At what pressure does the lattice parameter a of Si3P4 (P6_3/m) reach 9.637 Å, within 0.008 Å? Calculations with PBE in GPAW are used to answer this. The available settings are limited to 0, 1, 2, 3 and 4 GPa.

A first calculation at 0 GPa gives 9.799 Å.

So far the value is too high. The next setting, 1 GPa, is chosen on the side indicated by the fact that pressure usually shortens the lattice parameters, and it gives 9.754 Å.

A straight line through the two latest runs meets the target at roughly 3.6 GPa. The next run is therefore at 4 GPa, the nearest available setting, giving 9.632 Å.

The result lies within the tolerance, so the search stops here.